Share of In replaced by Al required for a target lattice parameter a in ScInN2 (C2/m)

The target is a lattice parameter a of 13.979 Å for ScInN2 (C2/m), within 0.040 Å, and the setting to be found is the share of In replaced by Al. All runs use MACE-MPA-0 in MACE 0.3.16. Runs are possible at 0, 33.3, 66.7 and 100 % and at no other setting.

A first run at 100 % gives 13.490 Å. The starting setting sat at the edge of what is available, and the value it produced is too low. That leaves only settings on one side. Running 33.3 % next gives 13.997 Å. With 13.997 Å at 33.3 %, the target of 13.979 Å is met after two runs. If one interpolates between the runs, the 13.979 Å mark would be hit at roughly 35.7 %.